It was to be found at which biaxial strain in the (010) plane the mean nearest-neighbour distance of TaNbMo2S8 (Imm2) comes to 2.4369 Å, within 0.0010 Å. For this, calculations were run with PBE+D3(BJ) in VASP. Runs can only be carried out at the following settings: -1, 0, +1 and +2 %.

First, a run at +2 % was made, giving 2.4445 Å. It is known that stretching a crystal usually moves its atoms apart. With the current value too high, the search was therefore moved to +1 %, where 2.4371 Å was found. With this result the target of 2.4369 Å is reached within the tolerance, and the search was ended after two runs.